For Bi5SbTe9 (single layer), the biaxial strain in its plane is sought at which the band gap equals 0.891 eV to within 0.010 eV. The runs are done with LDA in GPAW. The crystal structures were relaxed beforehand with PBEsol. The available settings are limited to -1, -0.5, 0, +0.5 and +1 %.

The first run, at 0 %, gives 0.796 eV. The first value falls short of the target. A run at +1 % is needed to show the direction and yields 0.700 eV.

A linear estimate points to roughly -0.99 %, so the next run is at the nearest setting, -1 %. It gives 0.895 eV. This is within the tolerance. The search ends after three runs.

The runs described above are collected below in chronological order.

| strain (%) | band gap (eV) |
|---|---|
| 0 | 0.796 |
| 1 | 0.700 |
| -1 | 0.895 |